To find the biaxial strain in the (10-10) plane that brings the mean nearest-neighbour distance of SiGe3O8 (R-3) to 1.870 Å (within 0.004 Å), I ran a series of rigid-ion Morse calculations with LAMMPS. The settings available are -3, -2, -1 and 0 %. No other values can be run.

At 0 % the result is 1.884 Å. The value so far is too high. Since stretching a crystal usually moves its atoms apart, the next setting to try is −2 %, and that gives 1.859 Å. Drawing a straight line through the last two points puts the target near −1.1 %. The closest setting I can use is −1 %, and it gives 1.877 Å. Between −2 % and −1 % the result passes through 1.870 Å, yet both land outside the tolerance. There is no setting in between to try. Of the two, −1 % comes closer, giving 1.877 Å. Interpolating linearly, the target would be reached at roughly −1.4 %.